Matching a wanted maximum zone-centre phonon frequency without LO shift within crystals of two elements

Which of 11 crystals of two elements has a maximum zone-centre phonon frequency without LO shift of 862.95 cm⁻¹, within 20.00 cm⁻¹? The maximum zone-centre phonon frequency without LO shift is calculated with HSE06 in the unnamed code, one candidate at a time. The known mean atomic mass of the candidates is as follows.

```
candidate	mean atomic mass (u)
TiS (NiAs type)	40
MoN (P6_3/mmc)	55
RuSn2 (I4/mcm)	113
HgS (rock salt)	116
GeO2 (rutile)	35
Al7Ir (Cmmm)	48
Ti2N (rutile)	37
MnTe (zinc blende)	91
V5Mo3 (P4/mmm)	68
Al3Rh2 (P-3m1)	57
Au3N (ReO3 type)	151
```

Earlier results for crystals of two elements show that those with a higher mean atomic mass mostly have a lower maximum zone-centre phonon frequency without LO shift. This guides the choice of candidate.

First comes Au3N. Its result is 469.03 cm⁻¹. This is too low. So a crystal with a lower mean atomic mass is next: MnTe, with a mean atomic mass of 91 u. It gives 177.75 cm⁻¹. The result for MnTe moved away from the target. This goes against the rule of thumb. So the mean atomic mass is not all that counts. The search goes on. Since the result is too low, Ti2N comes next. Its mean atomic mass of 37 u is lower. The calculation gives 661.38 cm⁻¹. The value falls short of the target. A lower mean atomic mass is called for. GeO2 has 35 u and gives 866.29 cm⁻¹. This is the crystal that was looked for. The search took four runs.